The task is to find which of 12 crystals of space group P31m has a longitudinal speed of sound of 8.85 km/s, within 0.30 km/s. We shall calculate the longitudinal speed of sound with PBEsol in VASP, taking one candidate after another. From earlier calculations we already know the mean nearest-neighbour distance of each candidate:

```
candidate       mean nearest-neighbour distance (Å)
ZnBe3Cd2Te3Se3                                 2.36
Mg2Zn3CdS6                                     2.36
Ga6As5N                                        2.24
In6As5N                                        2.43
Zn6Se5S                                        2.39
Si6SnC5                                        1.83
AlGa2Ag3S6                                     2.40
Al6AsN5                                        1.94
Al6As5N                                        2.22
CdHg5Se6                                       2.65
Al5BN6                                         1.76
Al2GaB3N6                                      1.64
```

For crystals of space group P31m, earlier results suggest that the longitudinal speed of sound is mostly lower where the mean nearest-neighbour distance is larger. This is our guide in choosing the next candidate.

We start with Zn6Se5S, whose longitudinal speed of sound comes out as 4.50 km/s.

Too low. Following the rule of thumb, we move to a smaller mean nearest-neighbour distance and try Al6AsN5 (1.94 Å), which gives 9.06 km/s.

That falls within the tolerance, so the search among the crystals is complete.